# Matching a band gap within crystals of three elements

Target: a band gap of 6.578 eV ± 0.400 eV, among 12 crystals of three elements. Each band gap is calculated individually with evGW0@PBEsol in VASP 6.6.1. Structures come from an earlier relaxation with HSE06.

Known values of the mean atomic mass for the candidates:

| candidate | structure | mean atomic mass (u) |
|---|---|---|
| AlInAs2 | P3m1 | 72.91 |
| Li2SnF6 | P321 | 27.40 |
| Ga2PN | Cm | 46.11 |
| Ga2B3N5 | Cm | 24.19 |
| Li2SiF6 | P321 | 17.33 |
| ScAgO2 | P6_3/mmc | 46.21 |
| B2SbAs | Cm | 54.58 |
| CuBS2 | I-42d | 34.62 |
| AlAgO2 | P6_3/mmc | 41.71 |
| AlCuTe2 | P-4m2 | 86.43 |
| AlCuTe2 | I-42d | 86.43 |
| B4AsP3 | I-42m | 26.39 |

Among crystals of three elements, a higher mean atomic mass has mostly gone with a smaller band gap in earlier results. The search uses this to pick candidates.

We start with Li2SiF6. Its band gap comes out as 13.613 eV. The result is above the target. We move to a higher mean atomic mass and try B2SbAs (54.58 u), which gives 1.152 eV. A straight line through the last two results puts the target at a mean atomic mass of about 38.36 u. Of the remaining candidates, AlAgO2 comes nearest (41.71 u) and gives 2.913 eV. Since the value is too low, we choose Ga2B3N5, whose mean atomic mass is lower at 24.19 u. The result is 4.182 eV. The search ends here without a match. The results so far and the search rule put the wanted crystal at a mean atomic mass between 17.33 u and 24.19 u, but none of the untried candidates falls in that range. The closest result was that of Ga2B3N5, at 4.182 eV.